The aim is to find, among 15 crystals with the fcc structure, a crystal whose elastic constant C12 is 34.1 GPa to within 5.0 GPa. Candidates are calculated one after another using MACE-MPA-0 in MACE.

The table below lists the volume per atom of each candidate, taken from previous calculations.

```
candidate,volume per atom (Å³)
Hf,22.235
Pd,15.520
Fe,10.295
Sn,27.475
Ti,17.390
La,36.812
Pb,31.264
In,27.209
Sc,24.718
Li,19.995
Ca,42.621
Au,18.083
Sr,54.797
Co,10.901
Zn,15.032
```

Previous calculations on crystals with the fcc structure show that a lower elastic constant C12 is mostly found together with a larger volume per atom. The next candidate is chosen with this in mind.

1. Calculation begins with Sr, which gives 10.7 GPa.
2. The result is too low, so a crystal with a smaller volume per atom is taken next: Ca, with a volume per atom of 42.621 Å³. It gives 15.4 GPa.
3. Being too low, the last result points to a smaller volume per atom. La, with 36.812 Å³, is calculated next and gives 16.4 GPa.
4. Since the value falls short of the target, the next candidate has a smaller volume per atom. This is Pb (31.264 Å³), which yields 36.9 GPa.

This is the crystal that was sought, and the search ends here.